This section describes a search among 10 crystals that contain nitrogen for one whose elastic constant C44 equals 37.03 GPa, within 4.00 GPa. Each candidate is calculated individually with PBE in VASP. The table below lists the previously calculated formation energy for each of the candidates.

| candidate | formation energy (eV/atom) |
|---|---|
| YSc2InN4 (P4/mmm) | −1.2391 |
| Al3SbPN (P3m1) | −0.2707 |
| YScN2 (I4_1/amd) | −1.7628 |
| Al4P3N (R3m) | −0.5814 |
| GaBPN (P3m1) | −0.3999 |
| HgSiAsN (P3m1) | 0.2238 |
| Hf3CN2 (P-3m1) | −1.5519 |
| Mg3ZnN (Pm-3m) | −0.3262 |
| Al5As2PN2 (R3m) | −0.4927 |
| Sc5AlN6 (P31m) | −1.6823 |

In earlier results for crystals that contain nitrogen, those with a higher formation energy have mostly shown a lower elastic constant C44. The search makes use of this relation when selecting candidates. The first candidate is YScN2, whose elastic constant C44 comes out as 107.24 GPa. Since the result exceeds the target, the next candidate should have a higher formation energy. Al4P3N, at −0.5814 eV/atom, is selected and yields 42.42 GPa. A linear estimate from the two most recent results puts the target near a formation energy of −0.4832 eV/atom. The nearest remaining candidate is Al5As2PN2 (−0.4927 eV/atom), which yields 39.23 GPa. This crystal meets the criterion, and no further candidates need to be examined.